**Searching crystals that contain silicon for a target transverse speed of sound**

We look for a crystal with a transverse speed of sound of 3.94 km/s, allowing 0.06 km/s, among 10 crystals that contain silicon. One candidate at a time is calculated with PBEsol in VASP 6.6.1.

Before the search begins, the mean atomic mass is already available for every candidate, as shown below.

```
candidate            mean atomic mass (u)
TiSiPb2O6 (P4/mmm)                     59
TiNbSi (P-62m)                         56
SiGe5 (P-3m1)                          65
Ca6SiGeO2 (P4/mmm)                     37
LaNi2Si2 (I4/mmm)                      62
HfTi3Ni4Si4 (P-43m)                    56
NbNiRuSi2 (I-4m2)                      62
NbFeCoSi (F-43m)                       59
Si7Ge (R3m)                            34
TiSi2SnO8 (Pmmm)                       29
```

Within crystals that contain silicon, the transverse speed of sound has mostly been lower where the mean atomic mass is higher, according to earlier results. This rule, limited to crystals that contain silicon, steers the choice of candidates. First calculated is SiGe5, and the result is 3.28 km/s. The value is too low. A lower mean atomic mass should help, so TiNbSi (56 u) is next. Its result is 3.95 km/s. TiNbSi meets the target with 3.95 km/s, after two runs.